The goal here is to find the biaxial strain in the (001) plane at which Sr2ZrHfO6 (I4/m) has a mean nearest-neighbour distance of 2.1744 Å, within 0.0009 Å. We answer this with PBEsol, using VASP. The set of allowed settings is limited to -0.8, 0, +0.8 and +1.6 %.

At 0 %, the first run gives a value of 2.1727 Å.

To correct a value that is too low, we use the fact that stretching a crystal usually moves its atoms apart. This leads to +1.6 %, and the run gives 2.1815 Å.

Between 0 % and +1.6 %, the value passes the target. So the next run is at +0.8 %, and it yields 2.1770 Å.

Since 0 % and +0.8 % are neighbours and their results bracket 2.1744 Å without either being close enough, no setting satisfies the tolerance. We report 0 % as the closest, with 2.1727 Å, and note that linear interpolation gives about +0.32 % for the target.